Which strain along [0001] under uniaxial stress gives HfTe2 (CdI2 type) a Fermi velocity of 4.67 ×10⁵ m/s, within 0.01 ×10⁵ m/s? Runs with r2SCAN in GPAW settle it. Relaxation of the structures had been done earlier, with PBE+D3(BJ). Only -1.2, 0, +1.2 and +2.4 % are available as settings for the runs.

We start at 0 % and obtain 4.69 ×10⁵ m/s. The value is too high, and with only one run the direction is open, so a second run is made at −1.2 %. Result: 4.67 ×10⁵ m/s. The result is close enough to 4.67 ×10⁵ m/s, and the search ends here.